Target: a volume per atom of 24.67 Å³ for CdZnS2 (P-4m2), to within 0.20 Å³. Variable: share of S replaced by Se. Calculations: PET-OMat-S+D3(BJ), UPET. Calculations are available only at 0, 25, 50, 75 and 100 %.

Run 1: 0 %, result 22.16 Å³. The value from the first run, taken at the outermost setting, was too low. This left one side of the range open, and 50 % was tried next, with the result 23.79 Å³.

A straight line through the last two runs reaches the target at about 77 %. The nearest available setting is 75 %, which gives 24.65 Å³. The value of 24.65 Å³ at 75 % lies within the tolerance, and the search ends after three runs.